Calculations with LDA in CP2K determine the number of layers that brings the effective hole mass of SnO2 (P6_3mc) to 3.4 mₑ within 0.1 mₑ. Of all settings, only 1, 2, 3 and 5 layers can be used for runs.

Starting at 5 layers, the result is 4.4 mₑ. The first run used the extreme setting, and its value was too high, so only settings on one side remain. Next is 3 layers, giving 3.9 mₑ. The step helped but not enough. Continuing to 2 layers gives 3.8 mₑ. Still short of the target after a step the right way. At 1 layer, further on, the result is 3.4 mₑ. The search is complete after four runs, as this result lies within tolerance.

Each run above, listed in sequence:

| layers | hole mass (mₑ) |
|---|---|
| 5 | 4.4 |
| 3 | 3.9 |
| 2 | 3.8 |
| 1 | 3.4 |